# Adjusting pressure to reach a target lattice parameter a for PtPb4 (P4/nbm)

Which pressure gives PtPb4 (P4/nbm) a lattice parameter a of 6.6644 Å, within 0.0080 Å? Each run is a PET-OMAD-S calculation in UPET. Runs are limited to 0, 1.5, 3, 4.5 and 6 GPa.

At 0 GPa the calculation gives 6.7109 Å.

So far the result is too high. Because pressure usually shortens the lattice parameters, the search moves to 3 GPa. The result there is 6.6205 Å.

From a linear estimate, the target lies at about 1.5 GPa. Running the nearest setting, 1.5 GPa: 6.6618 Å.

This meets the target within the tolerance, and no further runs are needed.